### Finding the pressure that gives Cs4Ge3S3 (Fmm2) the wanted density

So here's the problem: for Cs4Ge3S3 (Fmm2), what pressure gives a density of 3.93 g/cm³, to within 0.02 g/cm³? We'll work it out with r2SCAN calculations in VASP. Runs exist for 0, 0.5, 1 and 1.5 GPa. Those are the only settings we can pick from.

The first run, at 0 GPa, gives 3.80 g/cm³. The current value is too low. It is known that pressure raises the density. Following that, the next setting is 1 GPa, with a result of 4.02 g/cm³.

A straight line through the last two results hits the target at roughly 0.59 GPa. The nearest setting to that is 0.5 GPa, which gives 3.92 g/cm³. Since this is within the tolerance of the target value, there is no need for another run.